Calculations with PBEsol+D3 in SIESTA 5.4.2 are used to search 13 crystals that contain iodine for one with a mean nearest-neighbour distance of 2.36 Å, within 0.04 Å. Only one candidate is calculated at a time.

The search is guided by the mean atomic mass, which is known for each candidate and given in the table below.

| candidate | structure | mean atomic mass (u) |
|---|---|---|
| ZnPbI4 | P3m1 | 130 |
| K2Li2I2O | I4/mmm | 52 |
| CuI | zinc blende | 95 |
| CdI2 | P6_3mc | 122 |
| LiIO3 | P6_3 | 36 |
| KIO4 | I4_1/a | 38 |
| BaI2 | Pnma | 130 |
| LiIO4 | I4_1/a | 33 |
| LiAsI4 | C2/m | 98 |
| Ca2AsI | R-3m | 70 |
| Ca2MgCdI2N2 | Cmm2 | 62 |
| BiSI | Pnma | 123 |
| K6I3N | Fm-3m | 63 |

Earlier results for crystals that contain iodine show that those with a higher mean atomic mass mostly have a larger mean nearest-neighbour distance. This is used to guide the choice of the next candidate. LiIO4 is calculated first. The result is 1.91 Å. The value lies below the target. A candidate with a higher mean atomic mass is therefore needed, and K6I3N, with 63 u, is calculated, giving 2.97 Å. A straight-line estimate gives a mean atomic mass of approximately 46 u for the target. Of the candidates left, K2Li2I2O lies nearest, at 52 u, and a value of 2.30 Å is found. From a linear estimate based on the last two results, the target should be met at a mean atomic mass near 53 u. The closest candidate left is Ca2MgCdI2N2, with 62 u, for which 2.34 Å is obtained. This crystal meets the target within the tolerance, and no further candidates are examined after four runs.